I want the biaxial strain in the (11-20) plane that brings the density of MgCdSe2 (P3m1) to 4.369 g/cm³, within 0.005 g/cm³, and I find it through PBE calculations in GPAW. In this workflow I am limited to the settings -0.75, 0, +0.75 and +1.5 %.

I start at +1.5 %, which gives 4.269 g/cm³. At this point the result was too low. It is known that stretching a crystal usually lowers its density, so the next run used +0.75 % and gave 4.302 g/cm³.

A straight line through the last two runs reaches the target at about -0.77 %. The nearest available setting is -0.75 %, which gives 4.366 g/cm³. This result is close enough to the target of 4.369 g/cm³, and I end the search after three runs.